Tuning the volume per atom of GaIn3TeSe3 (P3m1) by strain along [11-20] under uniaxial stress

Calculations (MACE-MPA-0+D3(BJ), MACE 0.3.16) are used to find at which strain along [11-20] under uniaxial stress the volume per atom of GaIn3TeSe3 (P3m1) equals 30.21 Å³, to within 0.02 Å³. Runs are possible only at the following settings: -1, 0, +1 and +2 %.

Run 1, at 0 %: 29.95 Å³.

Result so far: too low. It is known that stretching a crystal usually gives it more volume. Accordingly, +2 % was run next and gave 30.21 Å³.

The value is within the tolerance, and the search was stopped here, after two runs.